For WMo (Cmmm), the density of states near the Fermi level is to reach 1.82 states/eV per atom, within 0.04 states/eV per atom. The thickness of a film with (100) faces needed for this is found with PBEsol calculations in VASP. Runs are available only at 4.7, 6.3, 7.9 and 9.4 Å.

Starting at 9.4 Å, the value is 0.97 states/eV per atom. The opening run used the extreme setting at one end. Its result was too low. So the search moves inward to 6.3 Å. This gives 1.31 states/eV per atom. The value moved toward the target but did not reach it. So the next run is at 4.7 Å, further along. It gives 1.84 states/eV per atom. This meets the target of 1.82 states/eV per atom within the tolerance. The search is complete.